PBE+D3(BJ) calculations in CP2K 2026.2 are used to find the biaxial strain in the (0001) plane at which Ca3SiGe5 (R3) has a density of 4.172 g/cm³, to within 0.008 g/cm³. Only the settings -2.4, -1.6, -0.8 and 0 % are open for runs.

At 0 % the calculation gives 4.148 g/cm³. The value so far is too low. Since stretching a crystal usually lowers its density, the next setting is -1.6 %, which gives 4.229 g/cm³. Drawing a straight line through the last two results gives about -0.47 %. -0.8 % is the nearest setting and yields 4.188 g/cm³. Neither -0.8 % nor 0 % gives a result within the tolerance, although the target of 4.172 g/cm³ lies between them and no setting lies between the two. The nearer result comes from -0.8 %: 4.188 g/cm³. Interpolating linearly gives roughly -0.48 % for the setting that would hit the target.

The full set of runs follows, in order of execution.

| strain (%) | density (g/cm³) |
|---|---|
| 0 | 4.148 |
| -1.6 | 4.229 |
| -0.8 | 4.188 |